Searching among crystals that contain tungsten for a target maximum zone-centre phonon frequency without LO shift

The aim is to find which of 12 crystals that contain tungsten has a maximum zone-centre phonon frequency without LO shift of 206.2 cm⁻¹, within 30.0 cm⁻¹. The maximum zone-centre phonon frequency without LO shift is calculated for one candidate at a time with PBEsol in the unnamed plane-wave code. The mean nearest-neighbour distance of each candidate is known from earlier calculations and is listed in the table below.

| candidate | structure | mean nearest-neighbour distance (Å) |
|---|---|---|
| TiRuWC | P-6m2 | 2.2423 |
| Rh2WMo | P4/mmm | 2.7196 |
| MgPt2W | P4/mmm | 2.7553 |
| ZrAlWC | P-6m2 | 2.3461 |
| WO3 | P4/nmm | 1.8254 |
| TiTaRuW | F-43m | 2.7075 |
| NbW2Mo | Pmmm | 2.7419 |
| Ti3Al2W3 | R32 | 2.5533 |
| HfWN2 | P3m1 | 1.9944 |
| Al6WMo | P4/mmm | 2.6822 |
| KNbWO6 | Imma | 2.0225 |
| TiTa2CrW2 | C2/m | 2.6731 |

Earlier results for crystals that contain tungsten show that those with a larger mean nearest-neighbour distance mostly have a lower maximum zone-centre phonon frequency without LO shift. This was used to guide the choice of the next candidate. Starting with Ti3Al2W3, the calculated maximum zone-centre phonon frequency without LO shift is 338.1 cm⁻¹. Too high, so a crystal with a larger mean nearest-neighbour distance is tried: Rh2WMo, at 2.7196 Å, which gives 223.1 cm⁻¹. The search stopped here, since this crystal gives the required value within the tolerance.